### A screen of crystals that contain gallium for a target minimum direct gap

Among 9 crystals that contain gallium, we look for one with a minimum direct gap of 0.4 eV, within 0.1 eV, calculating the minimum direct gap with PBEsol in VASP for one candidate at a time.

The following table collects the mean nearest-neighbour distance for each candidate, as obtained in earlier calculations.

```
candidate    structure  mean nearest-neighbour distance (Å)
Ga2In3N5          C2/m                               2.1428
Ga3AlAs4           R3m                               2.4520
Ga4InN5            I-4                               1.9671
Al3GaB2N6         P31m                               1.7049
AlGaIn2O6         Imm2                               1.8567
Sc2AlGa3N6          Pm                               2.1082
Al2Ga2B3As7      I-4m2                               2.2489
Ga2InB2As5       I-4m2                               2.2843
GaNO4              I-4                               1.4596
```

We are guided by earlier results for crystals that contain gallium, in which a larger mean nearest-neighbour distance mostly came with a smaller minimum direct gap.

We begin with Sc2AlGa3N6, whose minimum direct gap comes out at 1.4 eV.

Being above the target, this calls for a candidate with a larger mean nearest-neighbour distance. Al2Ga2B3As7, at 2.2489 Å, gives 0.6 eV.

Drawing a straight line through the last two points, we expect the target at a mean nearest-neighbour distance of roughly 2.2841 Å. Ga2InB2As5, at 2.2843 Å, is the nearest of those remaining and gives 0.2 eV.

Our results, together with the rule that guided the search, narrow the mean nearest-neighbour distance of the wanted crystal to a window from 2.2489 Å to 2.2843 Å. No untried candidate lies in that window, so the search ends here after three runs. The closest result was 0.6 eV for Al2Ga2B3As7.